The goal is a density of states near the Fermi level of 1.14 states/eV per atom, to within 0.01 states/eV per atom, among 10 crystals that contain iron. Candidates are calculated one after another with PBE in FLEUR. All crystal structures had been relaxed with rev-vdW-DF2 before these calculations.

The table gives the known mean atomic mass of every candidate.

```json
[
  {"candidate": "FeCl2 (CdI2 type)", "mean atomic mass (u)": 42.25},
  {"candidate": "FeI2 (P-3m1)", "mean atomic mass (u)": 103.21},
  {"candidate": "FeTe2 (CdI2 type)", "mean atomic mass (u)": 103.68},
  {"candidate": "FeBr2 (P-3m1)", "mean atomic mass (u)": 71.88},
  {"candidate": "FeCl2 (R-3m)", "mean atomic mass (u)": 42.25},
  {"candidate": "FeTe2 (P6_3/mmc)", "mean atomic mass (u)": 103.68},
  {"candidate": "FeI2 (CdI2 type)", "mean atomic mass (u)": 103.21},
  {"candidate": "CrFeCl4 (Cm)", "mean atomic mass (u)": 41.61},
  {"candidate": "FeCl2 (P-3m1)", "mean atomic mass (u)": 42.25},
  {"candidate": "FeBr2 (CdI2 type)", "mean atomic mass (u)": 71.88}
]
```

Among crystals that contain iron, a higher mean atomic mass has mostly gone with a higher density of states near the Fermi level in earlier results, and the search uses this.

The calculation for CrFeCl4, the first candidate, yields 0.52 states/eV per atom.

The value falls short of the target, so the next candidate has a higher mean atomic mass. FeTe2 (CdI2 type), at 103.68 u, gives 1.14 states/eV per atom.

This is the crystal that was looked for. Total: two runs.